The aim is to find the biaxial strain in the (001) plane at which the density of Sc3In2N5 (I4/mmm) reaches 6.139 g/cm³, to within 0.010 g/cm³. The density is calculated with PBEsol in VASP. Calculations are available only at the following settings: -3, -2, -1 and 0 %.

The search begins at -3 %, which gives 6.363 g/cm³. Because stretching a crystal usually lowers its density, a value that is too high points the search towards -2 %, where the result is 6.286 g/cm³. A linear estimate based on the last two runs gives about -0.1 %. Taking the nearest available setting, 0 %, the result is 6.133 g/cm³. This is within the tolerance, and the search ends after three runs.